Question: at which biaxial strain in the (0001) plane does the mean nearest-neighbour distance of Mg6ZnO7 (R-3m) reach 2.136 Å, within 0.002 Å? Calculations with rigid-ion Morse in LAMMPS 22 Jul 2025 are used to answer it. The settings at which a run can be performed are -1.2, 0, +1.2 and +2.4 %, and no intermediate values are available.

The first run, at 0 %, gives 2.113 Å. With the result too low, the search turns to the side indicated by physics: stretching a crystal usually moves its atoms apart. Accordingly, +2.4 % is run next and returns 2.137 Å. The run at +2.4 % gives 2.137 Å, which meets the target of 2.136 Å. The search is complete after two runs. Interpolation between the runs places an exact value of 2.136 Å at about +2.30 %.